**The share of Pb replaced by Sn at which PbS (rock salt) reaches a given density**

At what share of Pb replaced by Sn does the density of PbS (rock salt) come to 4.985 g/cm³, within 0.100 g/cm³? This is answered by calculations with PBE, carried out in VASP. The settings covered by the runs are 0, 25, 50, 75 and 100 %. No other settings can be checked with this data.

The first setting tried is 25 %, and the result is 6.763 g/cm³. The result lies above the target. To learn which way to go, a second run is made at 50 %, giving 6.199 g/cm³.

That moved toward the target without reaching it. Going further, to 100 %, gives 5.021 g/cm³. That lies close enough to the target of 4.985 g/cm³, so no further runs are needed.